At which pressure does the volume per atom of WMoSe2S2 (P3m1) come to 17.73 Å³, within 0.03 Å³? Calculations with GFN1-xTB in tblite are used to answer this. Calculations are available only at the following settings: 0, 0.5, 1, 1.5 and 2 GPa.

Starting at 0 GPa, the calculation returns 18.14 Å³. It is known that pressure lowers the volume per atom. As the value was too high, the search moved to 1 GPa, and the result was 17.82 Å³. A linear estimate based on the last two runs points to about 1.28 GPa, and the nearest available setting, 1.5 GPa, yields 17.68 Å³. The search ends without a match. The settings 1 GPa and 1.5 GPa are adjacent, and their results bracket the target of 17.73 Å³, yet both fall outside the tolerance. The closest result, 17.68 Å³, belongs to 1.5 GPa. A straight line between the two results meets the target at approximately 1.32 GPa.

Table of all runs, listed in the order in which they were carried out:

\begin{tabular}{lr}
\hline
pressure (GPa) & volume per atom (Å³) \\
\hline
0 & 18.14 \\
1 & 17.82 \\
1.5 & 17.68 \\
\hline
\end{tabular}